We look for a Debye temperature of 256.0 K, within 20.0 K, among 11 crystals of three elements. One crystal is calculated at a time. The method is PET-MAD-S 1.6, and the program is UPET.

Each candidate has a known volume per atom from previous calculations. The table shows these values.

| candidate | structure | volume per atom (Å³) |
|---|---|---|
| Y2AlIn5 | I4/mmm | 23.57 |
| HfNb3N4 | C2/m | 11.17 |
| NbWMo2 | Heusler | 16.28 |
| Sc2InN3 | P-3m1 | 11.69 |
| GeSnS2 | R-3m | 22.28 |
| HfTi2N3 | I4/mmm | 10.38 |
| CaLaSn | P6_3/mmc | 30.68 |
| TaWMo4 | Cmme | 16.13 |
| VWC | I-4m2 | 11.72 |
| TaNbSi2 | R-3m | 16.73 |
| ScGaP2 | R-3m | 17.98 |

Earlier results for crystals of three elements show a trend. Those with a larger volume per atom mostly have a lower Debye temperature. This trend guides the choice of candidates.

1. The search starts with GeSnS2. The result is 309.3 K.
2. This is too high. So a crystal with a larger volume per atom is next: Y2AlIn5, with 23.57 Å³. It gives 249.3 K.

This crystal reaches 256.0 K within the tolerance. The search stops here.